**Setting the volume per atom of Sc2AlGaO6 (P-6m2) through the choice of strain along [11-20] under uniaxial stress**

Question: at which strain along [11-20] under uniaxial stress does the volume per atom of Sc2AlGaO6 (P-6m2) reach 10.95 Å³, within 0.01 Å³? We answer it with calculations using MACE-MPA-0 in MACE. The available settings are -2.4, -1.2, 0, +1.2 and +2.4 %. There are no runs at any other setting.

First run, at 0 %: 10.99 Å³.

We know that stretching a crystal usually gives it more volume. With the current value too high, that points to -1.2 %, and the run there gives 10.95 Å³.

That is within the tolerance, so the search stops here.